At which shear strain between [001] and [110] does the band gap of MgS (rock salt) come to 4.006 eV, within a tolerance of 0.010 eV? To answer this, a series of B3LYP calculations was run in VASP. The geometries were not relaxed anew here, but taken from an earlier relaxation with PBE. Calculations are available only at 0, +1.8, +3.6 and +5.4 %, so the answer can be given only in terms of these settings.

A first calculation at +5.4 % gives a value of 3.896 eV.

The opening run used a setting at the limit of the range, and its value turned out to be too low. This left only one side of the range open, so the search moved on to +1.8 %, where the value was 4.103 eV.

A straight line through the last two runs reaches the target at about +3.5 %. The nearest available setting is +3.6 %, which gives 4.005 eV.

This lies within the tolerance of the target, and the search therefore ends here.